Here the aim is to find, among 13 crystals of space group Imm2, one with an effective electron mass of 0.601 mₑ, within 0.020 mₑ. The calculations use PBEsol in CP2K 2026.2 and cover one candidate at a time. For each candidate, the minimum direct gap is already known from earlier calculations. The following table gives these values.

| candidate | minimum direct gap (eV) |
|---|---|
| Cd3Te2Se | 0.400 |
| SrCaZr2O6 | 3.684 |
| RbLiGe2 | 0.744 |
| ZrSi2GeO8 | 2.273 |
| LaYAl2O6 | 4.085 |
| KLiGe2 | 0.808 |
| Si2GeSnO8 | 2.101 |
| AlIn4P5 | 0.860 |
| Zn5TeSe2S2 | 1.031 |
| Si2PbC3 | 0.593 |
| Ga2B3PN4 | 0.900 |
| TaNbN2 | 0.642 |
| K4ZrCO6 | 3.502 |

Earlier results for crystals of space group Imm2 show that those with a larger minimum direct gap mostly have a larger effective electron mass. This guides the choice. TaNbN2 is the first candidate. Its effective electron mass is 0.450 mₑ. This falls short of the target. The next crystal, Zn5TeSe2S2, has a larger minimum direct gap of 1.031 eV. Its result is 0.107 mₑ. Against the rule of thumb, Zn5TeSe2S2 moved the result away from the target. So the minimum direct gap is only a rough guide. The search goes on. Since the value is too low, LaYAl2O6 is tried next, having a larger minimum direct gap of 4.085 eV. It yields 0.710 mₑ. By a linear estimate, the target needs a minimum direct gap of about 3.533 eV. Among the remaining crystals, K4ZrCO6 is closest (3.502 eV). It gives 0.588 mₑ. So this crystal meets the target of 0.601 mₑ. The search stops.